This entry searches 11 crystals of space group P3m1 that contain nitrogen for a mean nearest-neighbour distance of 1.7706 Å, within 0.0100 Å. Each candidate is calculated in turn with rSCAN in GPAW. The mean atomic mass is available for all candidates before the search. The list follows.

| candidate | mean atomic mass (u) |
|---|---|
| AlBPN | 20.69 |
| GaAlN2 | 31.18 |
| In3P2N | 70.07 |
| B3AsN2 | 22.56 |
| ScAl2GaN4 | 28.08 |
| YAlN2 | 35.98 |
| Al2GaInN4 | 36.82 |
| InBPN | 42.65 |
| MgCdNF | 42.43 |
| Al3P2N | 26.15 |
| GaBPN | 31.38 |

For crystals of space group P3m1 that contain nitrogen, the mean atomic mass and the mean nearest-neighbour distance mostly rise together. Earlier results show this. The choice of the next candidate follows it.

Starting with GaAlN2 gives 1.9090 Å. The result is above the target. The next candidate should have a lower mean atomic mass. AlBPN, at 20.69 u, gives 1.7687 Å. This is within tolerance. The search ends with AlBPN, at 1.7687 Å, after two runs.